This search looked for a minimum direct gap of 1.85 eV, within 0.30 eV, among 14 crystals that contain fluorine. The minimum direct gap was computed candidate by candidate with r2SCAN in VASP. Before these calculations, the structures were relaxed with PBEsol. Known values of the mean atomic mass for the candidates were as follows.

<table>
<tr><th>candidate</th><th>mean atomic mass (u)</th></tr>
<tr><td>NaLi4F5 (I4/mmm)</td><td>14.6</td></tr>
<tr><td>KMgF3 (cubic perovskite)</td><td>24.1</td></tr>
<tr><td>CsGeI2F (Pm)</td><td>95.7</td></tr>
<tr><td>AlTlF4 (P4/mmm)</td><td>51.2</td></tr>
<tr><td>SrF2 (fluorite)</td><td>41.9</td></tr>
<tr><td>Rb2NiF6 (Fm-3m)</td><td>38.2</td></tr>
<tr><td>BaSrF4 (P4/mmm)</td><td>50.2</td></tr>
<tr><td>ZnPtF6 (R-3)</td><td>46.8</td></tr>
<tr><td>Na4H3F (Pm-3m)</td><td>14.2</td></tr>
<tr><td>SrCdF4 (P4/mmm)</td><td>46.0</td></tr>
<tr><td>Rb2KBiF6 (Fm-3m)</td><td>53.3</td></tr>
<tr><td>Na2Li3F5 (I4/mmm)</td><td>16.2</td></tr>
<tr><td>NaSbF6 (Fm-3m)</td><td>32.3</td></tr>
<tr><td>LiHF2 (I4/mcm)</td><td>11.5</td></tr>
</table>

Among crystals that contain fluorine, a higher mean atomic mass had mostly gone with a smaller minimum direct gap in earlier results. The search used this as a guide, within crystals that contain fluorine only.

The first candidate was BaSrF4, with a calculated minimum direct gap of 7.33 eV. The result lay above the target. The next candidate, CsGeI2F, had a higher mean atomic mass (95.7 u) and gave 1.11 eV. The result lay below the target. The next candidate, Rb2KBiF6, had a lower mean atomic mass (53.3 u) and gave 5.36 eV. The search, aimed at 1.85 eV, stopped with no candidate left to try in the indicated range. The data collected and the rule guiding the search put the mean atomic mass of the wanted crystal between 53.3 u and 95.7 u. The closest value obtained was 1.11 eV, for CsGeI2F.